Calculations with PBEsol in the unnamed plane-wave code are used to find the pressure at which the lattice parameter c of MoC (WC type) comes to 2.775 Å, within 0.002 Å. The runs are limited to 0, 5, 10, 15 and 20 GPa, and no other settings can be calculated.

A first run was made at 0 GPa, giving 2.806 Å. It is known that pressure usually shortens the lattice parameters. As the current value is too high, 10 GPa is chosen for the next run, and a value of 2.787 Å is obtained.

According to a straight line through the last two points, the target lies at about 16.3 GPa. A run at the nearest setting, 15 GPa, yielded 2.778 Å. The direction of the last step was correct, but it did not go far enough. At 20 GPa, further on, 2.770 Å was obtained. With 15 GPa, the closest result of 2.778 Å is obtained, but it is not within the tolerance. The target of 2.775 Å is enclosed by the results for the neighbouring settings 15 GPa and 20 GPa. If a straight line is drawn between these two results, the target is reached at about 16.9 GPa.